The question was what strain along [111] under uniaxial stress brings the mean nearest-neighbour distance of EuO (rock salt) to 2.5284 Å, give or take 0.0004 Å. I searched for the answer with PBE in VASP 6.6.1. Runs are possible only at -1, -0.5, 0, +0.5 and +1 %.

My first run, at −1 %, gave 2.5243 Å. The last result was too low, and since stretching a crystal usually moves its atoms apart, 0 % was the sensible next setting. That run gave 2.5284 Å. This is close enough to 2.5284 Å, and the search ended with that run.